We want to find the pressure at which Rb2KNb3O9 (P3m1) has a reflectance at 589 nm of 12.81 %, within 0.07 %. To find it, we use calculations with r2SCAN (shifted to the revPBE0 gap), carried out in VASP 6.6.1. Calculations are available only at the following settings: 0, 3, 6 and 12 GPa.

We start at 0 GPa and obtain 12.38 %.

Since the first run already sat at one end of the range of settings and its value was too low, the remaining candidates all lie on one side of it. Of these, 6 GPa comes next, and it gives 13.21 %.

Taking the last two runs and joining them with a straight line, we expect the target at roughly 3.1 GPa. The closest available setting, 3 GPa, gives 12.83 %.

This is within the tolerance of the target, so the search ends here.